Question: for which biaxial strain in the (001) plane is the Fermi velocity of AlRu (CsCl type) equal to 5.664 ×10⁵ m/s, within 0.010 ×10⁵ m/s? I settle it with calculations at the LDA level in GPAW. I took the crystal structures from earlier relaxations with PBEsol. Runs are only possible at -2, -1, 0, +1 and +2 %.

The first run, at 0 %, gives 5.585 ×10⁵ m/s.
The result falls short of the target. I do not yet know the direction, so I try -2 % next, giving 5.697 ×10⁵ m/s.
A straight line through the last two runs reaches the target at about -1.4 %. The nearest available setting is -1 %, which gives 5.640 ×10⁵ m/s.
The target of 5.664 ×10⁵ m/s lies between the results for -2 % and -1 %, which are neighbouring settings, but neither result is within the tolerance. The closest is -1 %, with 5.640 ×10⁵ m/s. A straight line between the two results reaches the target at about -1.4 %.